For MgSnN2 (P3m1), the biaxial strain in the (11-20) plane is adjusted until the calculated strain normal to the plane lies within 0.1 % of -1.1 %. All runs use WC in SIESTA 5.4.2. Calculations are available only at the following settings: -1.6, -0.8, +0.8 and +1.6 %.

The search begins at -1.6 %, where the value obtained is 1.4 %. The current result is too high, and a crystal that is stretched in a plane usually gets thinner across it. The search therefore moves to +0.8 %. Result: -0.6 %. Assuming a straight line through the last two results, the target lies near +1.40 %. The run is made at the closest available setting, +1.6 %, and gives -1.1 %. The result lies within the tolerance, so the search ends here.

The table gives every run in order of execution.

```json
[
  {"strain (%)": -1.6, "normal strain (%)": 1.4},
  {"strain (%)": 0.8, "normal strain (%)": -0.6},
  {"strain (%)": 1.6, "normal strain (%)": -1.1}
]
```